We have 12 crystals of space group R3c and want one with an elastic constant C12 of 138.22 GPa, within 4.00 GPa. The elastic constant C12 is calculated for one candidate at a time, with MACE-MPA-0 using MACE.

Each candidate's formation energy has been calculated before, and the values are summarised below.

| candidate | formation energy (eV/atom) |
|---|---|
| ScAlO3 | -3.39 |
| AlBiSe3 | -0.50 |
| ScInO3 | -2.68 |
| GaInSe3 | -0.42 |
| Ag3PO3 | -0.92 |
| LuGaO3 | -2.87 |
| LuYO3 | -3.75 |
| YGaO3 | -2.80 |
| TiInO3 | -2.32 |
| Ag3AsO3 | -0.63 |
| ScGaO3 | -2.80 |
| VAgS3 | -0.37 |

Among crystals of space group R3c, earlier results show a general pattern: where the formation energy is higher, the elastic constant C12 is mostly lower. This helps guide the search. Our first choice is AlBiSe3, and its elastic constant C12 turns out to be 48.31 GPa. As the value falls short of the target, a crystal with a lower formation energy is chosen next. This is LuGaO3, at -2.87 eV/atom, and the result is 149.37 GPa. Joining the last two results with a straight line points to a formation energy near -2.61 eV/atom. The closest remaining candidate is ScInO3, at -2.68 eV/atom, which yields 134.19 GPa. That is too low, so the next candidate should have a lower formation energy: YGaO3, at -2.80 eV/atom. It gives 140.10 GPa. That is close enough to 138.22 GPa, and the search ends with this crystal.